**Ge (diamond): search over share of Ge replaced by Sn for a target volume per atom**

Using r2SCAN in the unnamed code, I vary the share of Ge replaced by Sn until the volume per atom of Ge (diamond) is 29.102 Å³ to within 0.600 Å³. The settings open to me are 0, 25, 50, 75 and 100 %, and nothing else.

Starting at 25 %, I get 25.778 Å³. The value is below the target. To find out which way to move, I ran 0 %, which gives 22.845 Å³. Drawing a straight line through the last two points puts the target near 53 %. At 50 %, the nearest available, the result is 28.778 Å³. That matches 29.102 Å³ within tolerance. Done.